Using r2SCAN in the unnamed code, candidates among 14 crystals that contain barium are calculated one by one until one has an electronic permittivity within 0.10 of 4.32.

Given data: the minimum direct gap of every candidate, taken from earlier calculations.

| candidate | structure | minimum direct gap (eV) |
|---|---|---|
| Ba2TaBiO6 | C2/m | 2.90 |
| BaCaZr2O6 | Amm2 | 4.27 |
| BaF2 | P-62m | 7.09 |
| Ba2ScTaO6 | P4/mmm | 1.66 |
| BaTe | rock salt | 2.36 |
| BaSnS2 | P2_1/c | 2.08 |
| BaIF | P4/nmm | 4.53 |
| CsBa2AsBr2 | P-6m2 | 1.36 |
| BaTiO3 | cubic perovskite | 2.28 |
| BaMgSO | Cmcm | 3.12 |
| BaCl2 | Pnma | 5.57 |
| BaSrCu2S2F2 | P4mm | 2.02 |
| BaO | rock salt | 2.38 |
| Ba2PbO4 | I4/mmm | 2.24 |

Among crystals that contain barium, a larger minimum direct gap has mostly gone with a lower electronic permittivity in earlier results, so the search uses this as a guide.

The search begins with BaF2, which gives 2.47.

Too low. Next is BaCaZr2O6, chosen for its smaller minimum direct gap of 4.27 eV, and it gives 4.27.

The search therefore ends here, after two runs, with the crystal that reaches 4.32.